### Ga4TeSe3 (P3m1): finding the pressure that gives the wanted lattice parameter c

The task is to find the pressure that brings the lattice parameter c of Ga4TeSe3 (P3m1) to 31.6060 Å, within 0.0800 Å. Calculations with PBE+D3(BJ) in GPAW answer it. At present the workflow accepts just the settings 0, 1, 2, 3 and 4 GPa.

At 0 GPa, the first calculation yields 32.1535 Å.

The last run leaves the value too high. It is known that pressure usually shortens the lattice parameters. Accordingly, the next run takes 1 GPa, giving 31.5734 Å.

This is within the tolerance, so the search ends.